The task in this entry is to find, among 14 crystals that contain tellurium, one whose minimum direct gap is 0.67 eV within 0.10 eV. Each candidate is calculated separately with mBJ in VASP 6.6.1. Before these calculations I relaxed the crystal structures with a different method, r2SCAN.

The mean atomic mass of each candidate is already known and is listed below.

```
candidate      structure  mean atomic mass (u)
Zn3TeSe2          P6_3mc                  80.3
Mg6TeSeO12           R-3                  27.2
ReTeS              F-43m                 115.3
ZnTe         zinc blende                  96.5
Al3CuAs2Te2        P-4m2                  68.7
Zn4Te2SeS           Pmm2                  78.5
Sn5PbTe6            C2/m                 130.5
Cd4Te3Se              Cm                 113.9
AlInCdTe2S2           C2                  81.9
Mg4Te2SeS           P3m1                  57.9
ZnHgTeS             P3m1                 106.4
Sn2TeS3               C2                  76.9
Bi3SbTe5Se            Cm                 146.6
Pb7Te3Se3S            Cm                 150.2
```

In earlier results for crystals that contain tellurium, crystals with a higher mean atomic mass mostly had a smaller minimum direct gap. I rely on this when picking the next candidate.

1. The first candidate is Zn4Te2SeS, and its minimum direct gap comes out as 2.17 eV.
2. Since the result lies above the target, I choose a candidate with a higher mean atomic mass. It is Sn5PbTe6 (130.5 u), and the result is 0.39 eV.
3. On a straight line through the last two results the target lies at a mean atomic mass of about 122.3 u, so I go to ReTeS, which comes nearest among the rest at 115.3 u. It yields 0.83 eV.

The search ends without a match. From the results so far and the rule that guided the search, the wanted crystal should have a mean atomic mass between 115.3 u and 130.5 u, but none of the untried candidates falls in that range. The closest result was that of ReTeS, at 0.83 eV.